Crystals that contain indium and their band gaps: finding a match

So here's the problem: of 12 crystals that contain indium, which one has a band gap of 1.491 eV, to within 0.080 eV? We'll compute the band gap one candidate at a time, with PBEsol+D3(BJ) in SIESTA 5.4.2. One thing to keep in mind: the structures were relaxed beforehand with a different method, PBE.

For each candidate the mean atomic mass is already available, as listed below.

| candidate | structure | mean atomic mass (u) |
|---|---|---|
| AlInHgO4 | R3m | 58 |
| InSb | wurtzite | 118 |
| In2SeS2 | C2 | 75 |
| AlGa2In3As6 | Cm | 80 |
| Al2GaInN4 | P1 | 37 |
| AlGa2In3Sb6 | Cm | 103 |
| Al3InO6 | R3 | 29 |
| GaInAsP | Pmn2_1 | 73 |
| Al2GaInN4 | I-42m | 37 |
| KInSe2 | I-42d | 78 |
| GaIn2Sb2As | Pm | 103 |
| AlGaIn2O6 | P-6m2 | 42 |

Earlier results for crystals that contain indium show that those with a higher mean atomic mass mostly have a smaller band gap. That gives us a way to choose the next candidate.

First we calculate Al3InO6. The result is 3.440 eV. Since that's too high, we look for a higher mean atomic mass. For AlGa2In3As6 the mean atomic mass is 80 u, and the result is 0.000 eV. Fitting a straight line through the last two results gives a mean atomic mass near 58 u. We pick AlInHgO4, at 58 u, the nearest one left, and get 0.164 eV. Since that's too low, we look for a lower mean atomic mass. For Al2GaInN4 (P1) the mean atomic mass is 37 u, and the result is 1.904 eV. The linear estimate says a mean atomic mass of about 42 u. The best match left is AlGaIn2O6, with 42 u, and it comes out at 1.468 eV. That meets the target of 1.491 eV within the tolerance, so this crystal is the answer. The search took five runs.